### Tuning the density of Ti2N (rutile) through the strain along [110] under uniaxial stress

The density of Ti2N (rutile) should come to 5.004 g/cm³, within 0.005 g/cm³. The question is which strain along [110] under uniaxial stress achieves this, and PBEsol calculations in the unnamed plane-wave code settle it. The calculations could be run only at -1.5, -0.75, 0, +0.75 and +1.5 %.

We start at +0.75 %. The result is 5.026 g/cm³. So far the value is too high. Physics tells us that stretching a crystal usually lowers its density. That points the search toward +1.5 %. The run there gives 5.002 g/cm³. That is within the tolerance, so the search ends here. Between the runs, an interpolation puts exactly 5.004 g/cm³ at about +1.438 %.